### Biaxial strain in the (0001) plane as a means of setting the strain normal to the plane of KAlSiO4 (P6_3)

At which biaxial strain in the (0001) plane does the strain normal to the plane of KAlSiO4 (P6_3) attain -0.53 %, within a tolerance of 0.06 %? This question is addressed by PET-OMat-S calculations in UPET 0.3.1. In the present work, only the settings -2, -1, +1 and +2 % were accessible to calculation.

The first run, at -1 %, gives 0.30 %. The current value is too high. As a crystal that is stretched in a plane usually gets thinner across it, the appropriate next setting is +1 %, for which the calculation returned -0.28 %. A straight line through the last two runs reaches the target at approximately +1.9 %. The nearest available setting, +2 %, gives -0.54 %. The value thus meets the target of -0.53 % within the stated tolerance, and the search ends here after three runs.